Screening crystals that contain aluminium for a target formation energy

Worked exercise: from a list of 12 crystals that contain aluminium, identify one with a formation energy of −1.7033 eV/atom, give or take 0.0600 eV/atom. The calculations use PBEsol in the unnamed code and are done one by one.

The table below gives the mean nearest-neighbour distance of each candidate, taken from earlier calculations.

<table>
<tr><th>candidate</th><th>structure</th><th>mean nearest-neighbour distance (Å)</th></tr>
<tr><td>TiTaAl2</td><td>P4/mmm</td><td>2.81</td></tr>
<tr><td>YAlCO</td><td>P6_3mc</td><td>2.00</td></tr>
<tr><td>TiTaAl4</td><td>Amm2</td><td>2.71</td></tr>
<tr><td>Al3In</td><td>I4/mmm</td><td>2.97</td></tr>
<tr><td>TiAlMo2</td><td>P4/mmm</td><td>2.62</td></tr>
<tr><td>MnAlCdAgO4</td><td>I-4</td><td>1.93</td></tr>
<tr><td>Nb3Al</td><td>Pm-3n</td><td>2.65</td></tr>
<tr><td>La2AlGaNi8</td><td>P-6m2</td><td>2.50</td></tr>
<tr><td>Zn3Al2SnO8</td><td>Cm</td><td>1.92</td></tr>
<tr><td>Al3Ga2AsP4</td><td>R3m</td><td>2.37</td></tr>
<tr><td>AlGa6In5Sb9As3</td><td>Cm</td><td>2.61</td></tr>
<tr><td>NbCrAlC</td><td>P6_3mc</td><td>2.19</td></tr>
</table>

Among crystals that contain aluminium, a larger mean nearest-neighbour distance has mostly gone with a higher formation energy in earlier results, and this guides which candidate to try.

1. We begin with NbCrAlC, and its formation energy is found to be −0.3531 eV/atom.
2. Too high, so a smaller mean nearest-neighbour distance is wanted. We take Zn3Al2SnO8 (1.92 Å), which yields −2.0722 eV/atom.
3. A linear estimate from the last two results points to a mean nearest-neighbour distance of roughly 1.98 Å. Among those not yet tried, YAlCO lies nearest with 2.00 Å, and we obtain −1.6912 eV/atom.

This is the crystal we were looking for, so the search ends here.